**Choosing the thickness of a hydrogen-capped film with (10-10) faces for a wanted ionisation energy of SiGe (R-3m)**

Question: at which thickness of a hydrogen-capped film with (10-10) faces does the ionisation energy of SiGe (R-3m) reach 4.94 eV, within 0.02 eV? Calculations with PBE in GPAW answer it. Runs are possible only at 3.4, 4.6, 5.7 and 6.9 Å.

The search starts at 4.6 Å, which gives 5.09 eV.

That is too high, and one run does not show which way to go, so a second run follows at 3.4 Å: 5.23 eV.

Turning to the other side, a run at 6.9 Å gives 4.86 eV.

The target lies between the results at 4.6 Å and 6.9 Å, so the next run is at 5.7 Å, between them: 4.94 eV.

That is close enough to the target of 4.94 eV, and the search stops after four runs.